**Adjusting the biaxial strain in the (0001) plane to reach a target minimum direct gap in CdCN2 (R-3m)**

Our goal is a minimum direct gap of 2.32 eV for CdCN2 (R-3m), within 0.01 eV, and the setting we can change is the biaxial strain in the (0001) plane. We find it by running PBEsol calculations in VASP. We cannot choose any setting we like here. The only ones we can run are -1, -0.5, 0, +0.5 and +1 %.

To start, we run the calculation at 0 %. It gives 2.37 eV. The result is higher than we want, but one run cannot tell us the direction to take. We therefore make a second run at +1 %, which gives 2.32 eV. We have reached 2.32 eV within the tolerance, and the search ends here.